The aim is to find the biaxial strain in the (0001) plane at which Ge3N4 (P6_3/m) has a mean nearest-neighbour distance of 1.8571 Å, to within 0.0007 Å. Runs are made with SevenNet-0 in SevenNet 0.13.0. Possible runs are restricted to the settings -0.5, 0, +0.5 and +1 %.

A first calculation at 0 % gives 1.8523 Å. So far the result is too low. From physics we know that stretching a crystal usually moves its atoms apart. Following that, the next run is at +1 %, which gives 1.8607 Å.

The linear estimate from the last two runs is about +0.57 %. The nearest setting that can be used is +0.5 %. It gives 1.8570 Å. With this, the target 1.8571 Å is met within the tolerance. The search is complete.